Among 11 crystals that contain zinc, we look for one with a formation energy of -1.6380 eV/atom within 0.0800 eV/atom. PBE calculations in VASP handle one candidate after the other. Each candidate already has a mean nearest-neighbour distance from earlier calculations. The table collects these values.

| candidate | structure | mean nearest-neighbour distance (Å) |
|---|---|---|
| Zn2CuO3 | P6_3mc | 1.980 |
| Ba3Zn3As2TeO14 | P321 | 1.938 |
| Zn6Te3SeS2 | P31m | 2.463 |
| ZnCd2HgTe2Se2 | Pc | 2.641 |
| Zn3Cu | P6_3/mmc | 2.642 |
| Zn4CBr4 | I4/mmm | 2.513 |
| MgZnCd2O4 | Amm2 | 2.043 |
| Hf4ZnSi | I422 | 2.761 |
| MgZnCdO3 | Cm | 2.028 |
| ZnAlGaO4 | R3m | 1.948 |
| MgTi2ZnO6 | R3 | 1.915 |

Among crystals that contain zinc, a larger mean nearest-neighbour distance mostly goes with a higher formation energy, according to earlier results. The search uses this to pick candidates.

For Ba3Zn3As2TeO14, the first candidate, the calculation yields -1.8685 eV/atom.

The result falls short of the target. We pick MgZnCdO3, with a larger mean nearest-neighbour distance of 2.028 Å, and obtain -1.6923 eV/atom.

That matches the target of -1.6380 eV/atom within the tolerance, and the search ends after two runs.